This search goes through 8 crystals that contain caesium to find one with a volume per atom of 47.0 Å³, within 0.5 Å³. The volume per atom is calculated with PET-OMat-S+D3(BJ) in UPET 0.3.1, one candidate at a time. The mean atomic mass of each candidate is already known, as listed in the table below.

| candidate | structure | mean atomic mass (u) |
|---|---|---|
| Cs5SrCaP3 | I-4m2 | 88.52 |
| CsRbTl2BrCl5 | Imm2 | 88.43 |
| Cs2NaAlCl6 | Fm-3m | 52.85 |
| CsRbGe2I6 | P4/mmm | 112.50 |
| CsRbPb2I6 | P4/mmm | 139.42 |
| Cs4ZrHfIBr11 | Cm | 100.40 |
| CsRbSn2I6 | P4/mmm | 121.72 |
| CsKSn2I6 | P4/mmm | 117.08 |

Among crystals that contain caesium, those with a higher mean atomic mass have mostly shown a larger volume per atom in earlier results. That rule guides the choice here.

Starting with Cs4ZrHfIBr11, the calculation yields 36.6 Å³. Because the result is too low, we choose CsRbPb2I6, whose mean atomic mass of 139.42 u is higher. Its result is 49.7 Å³. From the last two results, a linear estimate points to a mean atomic mass of roughly 131.38 u. We try CsRbSn2I6, whose mean atomic mass of 121.72 u is nearest, and obtain 47.4 Å³. That value is close enough to the target of 47.0 Å³, and this crystal is the one the search was after. It took three runs.